Among 14 crystals that contain lead, one with a volume per atom of 13.29 Å³ (tolerance 0.70 Å³) is sought. The volume per atom is calculated candidate by candidate using PBE in VASP 6.6.1. Each candidate's mean atomic mass is available beforehand and is given in the table.

\begin{tabular}{lrr}
\hline
candidate & structure & mean atomic mass (u) \\
\hline
Cd3PbS4 & R3m & 84 \\
Ta2SiPb & Pmn2\_1 & 149 \\
HfTi2Pb3O9 & P-3m1 & 69 \\
SnPb2TeS2 & I4mm & 121 \\
Ti2SnPbO6 & P4mm & 52 \\
Hf2NbPb3O9 & P4/mmm & 81 \\
PbPSe3 & P2\_1/c & 95 \\
PbBi & P4/mmm & 208 \\
Pb4TeS3 & P1 & 132 \\
SrZr2PbO6 & Cm & 57 \\
Rb2SrPbBr6 & P2\_1/c & 95 \\
PrAuPb & P6\_3/mmc & 182 \\
GePb3Se4 & P4/mmm & 126 \\
V6GaPb & Pm-3 & 73 \\
\hline
\end{tabular}

The choice is guided by earlier results for crystals that contain lead: in these, the volume per atom is mostly larger where the mean atomic mass is higher.

The first candidate is V6GaPb, with a volume per atom of 14.85 Å³. The value is above the target. The next candidate has a lower mean atomic mass: HfTi2Pb3O9, at 69 u, which gives 13.21 Å³. With this result the crystal sought has been found, and the search ends.